# Finding the pressure at which LaYAl2O6 (P4/mmm) has a given lattice parameter c

We want the lattice parameter c of LaYAl2O6 (P4/mmm) to be 7.430 Å, within 0.010 Å. The question is which pressure gives this. Calculations with MACE-MPA-0+D3(BJ) in MACE answer it. Calculations are available only at 0, 5, 10 and 20 GPa.

We start at 20 GPa. The result is 7.277 Å. We have a value that is too low. It is known that pressure usually shortens the lattice parameters. This points to 5 GPa as the next setting. That run gives 7.427 Å. This value is close enough to the target of 7.430 Å. The search stops here.